You want to know which of 16 crystals of the CsCl type comes to a volume per atom of 10.72 Å³, give or take 0.60 Å³. I work through them one at a time with PBEsol in VASP 6.6.1. The table below lists the mean atomic mass of each candidate, which is already known.

```
candidate  mean atomic mass (u)
InH                        57.9
EuS                        92.0
TiRh                       75.4
BBi                       109.9
PbO                       111.6
AgO                        61.9
VH                         26.0
MnZn                       60.2
CoO                        37.5
LiV                        28.9
BePd                       57.7
LiAu                      102.0
LiF                        13.0
YHg                       144.7
MgTl                      114.3
VMn                        52.9
```

For crystals of the CsCl type, earlier results show the mean atomic mass and the volume per atom mostly rising together. I use this to pick the next candidate.

1. I start with BBi, which gives 18.39 Å³.
2. Too high, so I move to a lower mean atomic mass. BePd has 57.7 u and comes out at 10.95 Å³.

This meets the target 10.72 Å³ within the tolerance, and the search ends with this crystal.